For 10 crystals that contain silicon, the task is to find one whose elastic constant C12 equals 82.7 GPa within 3.0 GPa, by calculating the elastic constant C12 of single candidates in UPET with PET-OMat-S. Values of formation energy from earlier calculations are given for all candidates in the following table.

<table>
<tr><th>candidate</th><th>structure</th><th>formation energy (eV/atom)</th></tr>
<tr><td>BaSrSi</td><td>half-Heusler</td><td>−0.307</td></tr>
<tr><td>CrFe3Si4</td><td>R3</td><td>−0.435</td></tr>
<tr><td>CaGa2Si2</td><td>P4mm</td><td>−0.051</td></tr>
<tr><td>Si3Ge5Sn3C</td><td>P3m1</td><td>0.264</td></tr>
<tr><td>LaFe3Si2</td><td>P6/mmm</td><td>−0.428</td></tr>
<tr><td>AuSi</td><td>NiAs type</td><td>0.149</td></tr>
<tr><td>AlCo5Si4</td><td>P4/mmm</td><td>−0.479</td></tr>
<tr><td>Si4PbC5</td><td>I-4</td><td>0.133</td></tr>
<tr><td>Si7Ge2C</td><td>R3m</td><td>0.210</td></tr>
<tr><td>Ti3Nb3SiGe2</td><td>P-62m</td><td>−0.632</td></tr>
</table>

Earlier results for crystals that contain silicon show that those with a higher formation energy mostly have a lower elastic constant C12. This is used to guide the choice of candidates.

A first calculation for AlCo5Si4 gave an elastic constant C12 of 165.8 GPa.

Since the value was above the target, Si4PbC5 was tried next, with a higher formation energy of 0.133 eV/atom. The result was 85.0 GPa.

This is within the tolerance of the target, so this crystal is the one sought, and the search was ended after two runs.